Which of 14 crystals of space group P4/mmm has a density of 4.22 g/cm³, within 0.20 g/cm³? The density is calculated with PET-MAD-S 1.6 in UPET 0.3.1, one candidate at a time. Each candidate's mean atomic mass is known beforehand and listed below.

| candidate | mean atomic mass (u) |
|---|---|
| Na4Cd2CS2 | 43.7 |
| Sr2VGaO6 | 39.2 |
| Cs2AuSbCl6 | 79.7 |
| LuBi2ClO4 | 86.5 |
| Rb4Cd2CS2 | 71.4 |
| Na2SnPbI6 | 113.3 |
| K4Cd2CS2 | 50.8 |
| Al2Mo | 50.0 |
| Nb2SiN | 57.0 |
| BaSrLi2H6 | 24.5 |
| La2In8Ir | 126.2 |
| Sr2NbSnO6 | 48.3 |
| ZrHf2Pb3O9 | 80.9 |
| AgAu | 152.4 |

The choice is guided by earlier results for crystals of space group P4/mmm: where the mean atomic mass is higher, the density is mostly higher as well.

First candidate: La2In8Ir, giving 8.41 g/cm³. Too high, hence a lower mean atomic mass. Cs2AuSbCl6, at 79.7 u, gives 4.14 g/cm³. This crystal meets the target 4.22 g/cm³ within the tolerance and ends the search after two runs.